Target: an electron affinity of 4.85 eV, within 0.04 eV, among 13 sheets that contain selenium. Each candidate is calculated in turn with PBE+rVV10L in VASP 6.6.1. The underlying structures come from a prior relaxation with PBE+D3(BJ).

The band gap of each candidate is known from earlier calculations:

```
candidate                     form  band gap (eV)
Bi2Se3                    2 layers           0.48
Sb2Se3                single layer           0.78
Sn3Se4S2                  2 layers           0.74
Ga4TeSe3                  2 layers           1.20
PtSe2      turned 180°, Se over Se           0.83
SnSe2                     2 layers           0.63
As2Se3                    3 layers           0.67
GaSe                      4 layers           1.09
SnSeS                     2 layers           0.80
Hf2Se3S                   3 layers           0.42
Bi2TeSe2      parallel, Se over Se           0.88
PtSnSe4                   2 layers           0.53
ZrSe2                     2 layers           0.24
```

Earlier results for sheets that contain selenium show that those with a larger band gap mostly have a smaller electron affinity, which guides the choice. We start with GaSe, which gives 4.16 eV. Since the value falls short of the target, As2Se3 follows, with a smaller band gap (0.67 eV) and a result of 4.49 eV. Too low, so we move to a smaller band gap: Hf2Se3S, with 0.42 eV, gives 5.15 eV. A linear estimate from the last two results gives a band gap of about 0.53 eV. The closest remaining candidate, PtSnSe4 at 0.53 eV, yields 4.84 eV. This lies within tolerance, so this crystal is the one sought.